Searching crystals of space group P4mm for a given density of states near the Fermi level

The candidates are 8 crystals of space group P4mm. The goal is a density of states near the Fermi level of 0.90 states/eV per atom, within 0.04 states/eV per atom. Each candidate is calculated separately with vdW-DF in SIESTA 5.4.2. PBEsol was used for an earlier relaxation of the crystal structures.

For all candidates, the mean atomic mass is known in advance. It is listed in the following table.

| candidate | mean atomic mass (u) |
|---|---|
| FeNi3Pd2 | 74.1 |
| Ta3V3N4 | 75.2 |
| Mn2FeNi3 | 57.0 |
| Fe4Co2NiPd | 63.3 |
| Ta3Mo3N4 | 88.7 |
| AlCoCuRu | 62.6 |
| FeCo2Ni3 | 58.3 |
| Ta3W3N4 | 115.0 |

The choice of candidates is guided by earlier results for crystals of space group P4mm. In these, the density of states near the Fermi level is mostly lower when the mean atomic mass is higher. Candidate one is Ta3W3N4. It yields 0.27 states/eV per atom. Since the value is too low, the next crystal needs a lower mean atomic mass. Ta3Mo3N4 has a mean atomic mass of 88.7 u. Its calculated value is 0.31 states/eV per atom. This result is too low. The next candidate therefore has a lower mean atomic mass. It is Fe4Co2NiPd, with a mean atomic mass of 63.3 u. Its result is 0.92 states/eV per atom. This is the crystal the search was looking for. It was found after three runs.